**Searching crystals that contain nickel for a chosen maximum lasting d-shell moment**

We search 9 crystals that contain nickel for a maximum lasting d-shell moment of 0.395 μB, within 0.090 μB. Candidates are calculated one by one with PBEsol+DMFT in w2dynamics. Before these calculations, each structure was relaxed with PBEsol. The calculations assume a paramagnet at 600 K.

The maximum instantaneous d-shell moment of every candidate is known from earlier calculations. The table lists them.

| candidate | max. instantaneous moment of a d shell (μB) |
|---|---|
| Ba2NiCu2Se2O2 (I4/mmm) | 1.5 |
| Ni2CuPt12 (I4/m) | 1.0 |
| FeCoNi2 (P4/mmm) | 2.6 |
| FeNiPd2 (P4/mmm) | 3.0 |
| BaNiSe3 (P6_3/mmc) | 1.0 |
| Mg2NiTe3 (P6_322) | 1.0 |
| InNi3N (Pm-3m) | 1.0 |
| GaNi (CsCl type) | 1.0 |
| Co5Ni4 (I4/mmm) | 1.7 |

Earlier results for crystals that contain nickel link the two properties: a larger maximum instantaneous d-shell moment usually means a larger maximum lasting d-shell moment. We use this to choose.

The first calculation, for FeNiPd2, gives a maximum lasting d-shell moment of 2.886 μB. This lies above the target. We move to a smaller maximum instantaneous d-shell moment and pick Ni2CuPt12 (1.0 μB). It gives 0.387 μB. So this crystal is the one. The search took two runs.